### Effect of biaxial strain in the (0001) plane on the density of BaCoO3 (P6_3/mmc)

The question is at which biaxial strain in the (0001) plane the density of BaCoO3 (P6_3/mmc) reaches 5.862 g/cm³, within 0.020 g/cm³. We answer it with PET-OMat-S calculations in UPET. For this question, the choice is limited to -1, 0, +1 and +2 %, since those are the only settings at which runs are possible.

We start at 0 %. This gives 5.955 g/cm³. At this point the result is too high. It is known that stretching a crystal usually lowers its density. Following that, the next run uses +2 %, and the value there is 5.753 g/cm³. The last two runs suggest, by a straight line, a setting of about +0.9 %. At +1 %, the closest available, the result is 5.851 g/cm³. This is acceptably close to the target of 5.862 g/cm³, so the search is complete.